**Lattice parameter c of CdAs2 (I4_122) as a function of pressure**

Calculations with LDA in Quantum ESPRESSO 7.5 are used to determine the pressure at which CdAs2 (I4_122) has a lattice parameter c of 4.596 Å, within 0.001 Å. Runs can be carried out at 0, 1.5, 3 and 4.5 GPa, and at no other settings.

Starting at 0 GPa, the calculation returns 4.620 Å. It is known that pressure usually shortens the lattice parameters. With the current value too high, the search therefore continues at 3 GPa, where the result is 4.599 Å. Further along in the same direction, at 4.5 GPa, the calculation gives 4.594 Å, as the previous step was too short. The target 4.596 Å falls between the results for 3 GPa and 4.5 GPa, which are adjacent settings. Both miss the tolerance. Closest: 4.5 GPa, at 4.594 Å. A straight line between the two results crosses the target near 3.9 GPa.